We look for a crystal among 11 crystals that contain arsenic whose bulk modulus is 64 GPa, to within 2 GPa. Each candidate is calculated in turn, using MACE-MPA-0 in MACE. Earlier calculations provide one mean nearest-neighbour distance per candidate. The table lists these values.

```
candidate,structure,mean nearest-neighbour distance (Å)
MgGeSbAs,Ama2,2.559
MgGeAsP,I2_12_12_1,2.433
GaBAsP,R3m,2.112
Ta3Nb3As4C2,P-3m1,2.474
Nb2AsPO10,P-4m2,1.670
Ga2InAs2P,I-4m2,2.485
AlIn3Sb2As2,Cmm2,2.632
AlAs,NiAs type,2.647
Cd2GeSnAsP3,Pm,2.474
HgSiAsN,P3m1,2.037
Y2AsPO8,I-42d,1.703
```

For crystals that contain arsenic, earlier results link the mean nearest-neighbour distance and the bulk modulus. Where the mean nearest-neighbour distance is larger, the bulk modulus is mostly lower. This guides the selection.

1. Candidate one is Nb2AsPO10. Its calculated bulk modulus is 87 GPa.
2. This is too high. A crystal with a larger mean nearest-neighbour distance is next: HgSiAsN, with 2.037 Å. It gives 86 GPa.
3. The value is above the target. The next candidate needs a larger mean nearest-neighbour distance. GaBAsP has 2.112 Å and gives 89 GPa.
4. Contrary to expectation, GaBAsP moved the result away from the target. The mean nearest-neighbour distance is only a rough guide. Since the result is too high, MgGeAsP is chosen for its larger mean nearest-neighbour distance (2.433 Å). It gives 64 GPa.

This is the crystal that was looked for. No further candidates need to be checked.